## Search over the pressure for a target change in volume per atom of V (bcc)

The aim was to find the pressure at which the change in volume per atom of V (bcc) reached -4.26 % within 0.30 %. This was determined from PET-OMat-S calculations in UPET. The grid of settings comprised 4, 8, 12 and 16 GPa only.

The first run, at 12 GPa, gave -6.15 %. Since the value was below the target and one run gave no indication of direction, a second calculation was performed at 4 GPa, yielding -2.30 %. A linear estimate from the last two runs placed the target near 8.1 GPa, so the next run was made at 8 GPa, the closest available setting. It gave -4.34 %. This was within the tolerance, and the search ended.